For Al2O3 (C2/m), the question is which biaxial strain in the (001) plane gives a mean nearest-neighbour distance of 1.8162 Å, with a tolerance of 0.0010 Å. The runs use PBE in VASP. Calculations are available only at 0, +1.5, +3 and +4.5 %.

The search begins at 0 %, which gives 1.8031 Å.

So far the value is too low. It is known that stretching a crystal usually moves its atoms apart, and this points to +3 % as the next setting. The calculation there gives 1.8166 Å.

This meets the target of 1.8162 Å within the tolerance, which ends the search.

An interpolation between runs places exactly 1.8162 Å at about +2.91 %.